Which of 14 crystals that contain tin has a band gap of 1.16 eV, within 0.10 eV? We calculate the band gap with PBE in Quantum ESPRESSO, one candidate after another. Previous calculations already determine the volume per atom for every candidate, which the table summarises.

| candidate | structure | volume per atom (Å³) |
|---|---|---|
| CdSnSeS | P4/mmm | 24.2 |
| TiSn | WC type | 29.3 |
| TiSnN2 | R-3m | 12.5 |
| GeSn3O8 | P-4m2 | 13.4 |
| CsKSnH6O6 | R3 | 12.3 |
| SiSn2Pb5 | P3m1 | 38.6 |
| Hf2SiSnO8 | Pmm2 | 26.4 |
| SiSnC2 | P-4m2 | 13.2 |
| ZrGe2Sn | P-4m2 | 30.1 |
| Cd4SiSnO8 | F-43m | 13.3 |
| SiSn2C | P3m1 | 22.0 |
| Mg2SnO4 | Pbam | 11.5 |
| CaSnSe2 | R-3m | 27.6 |
| BaSn2PbO6 | I-42m | 14.4 |

The choice follows a trend from earlier results for crystals that contain tin: where the volume per atom is larger, the band gap is mostly smaller.

The first candidate is CdSnSeS, and its band gap comes out as 0.00 eV. The result is too low. A smaller volume per atom points to BaSn2PbO6, with 14.4 Å³, and the calculation gives 1.18 eV. This crystal meets the target of 1.16 eV, and the search stops.